**Screening crystals of space group Cm for a target minimum direct gap**

Calculations with r2SCAN in the unnamed code were made one candidate at a time to find which of 10 crystals of space group Cm had a minimum direct gap of 1.5 eV, with a tolerance of 0.2 eV. Relaxation of the crystal structures had been carried out earlier, with PBEsol. The values of the mean atomic mass, known in advance for each candidate, are collected below.

\begin{tabular}{lr}
\hline
candidate & mean atomic mass (u) \\
\hline
Al5In3P8 & 45.45 \\
Al2GaBSb2As2 & 65.98 \\
YSc2GaSiO8 & 31.12 \\
Si3Sn2 & 64.33 \\
Al2GaInS6 & 43.09 \\
YScTa2O8 & 51.98 \\
Sc2AlGaSiO8 & 26.36 \\
Sc2AlGaO6 & 28.26 \\
AlGa3P2N2 & 40.76 \\
AlGa4As4P & 63.65 \\
\hline
\end{tabular}

Earlier results for crystals of space group Cm had shown that those with a higher mean atomic mass mostly had a smaller minimum direct gap, and this guided the choice. The first candidate was Si3Sn2, whose minimum direct gap came out at 0.5 eV. This was too low, so a crystal with a lower mean atomic mass was taken next: YScTa2O8, whose mean atomic mass was 51.98 u. It gave 4.4 eV. A straight line through the last two results put the target at a mean atomic mass of about 61.16 u. Of the candidates left, AlGa4As4P came nearest, at 63.65 u, and it gave 1.5 eV. This crystal matched the target, and the search was complete after three runs.